This section determines the biaxial strain in the (0001) plane for which W4Se3S5 (P3m1) has an effective electron mass of 0.506 mₑ, with a tolerance of 0.005 mₑ. The calculations were done with GPAW at the PBE+D3(BJ) level. Permitted settings for the runs: -3, -2, -1 and 0 %.

Run 1 at 0 % gives 0.541 mₑ.

Because the first run was made at an end setting and gave a value above the target, the search can continue on one side only. The next run uses -1 % and gives 0.507 mₑ. The result is within the tolerance, so no further runs are needed. Total: two runs.